For Si3Ge7 (Imm2), we searched for the share of Si replaced by Sn yielding a lattice parameter c of 6.06 Å within 0.02 Å, with each run calculated at the PBE level in CP2K. Runs can be carried out only at 0, 33.3, 66.7 and 100 %, with no intermediate settings.

The first run, at 33.3 %, gives 5.80 Å. The result lies below the target. Because the direction of change is not yet known, a second run at 100 % was performed, which gives 6.06 Å. Since this is within the tolerance, the search is complete after two runs.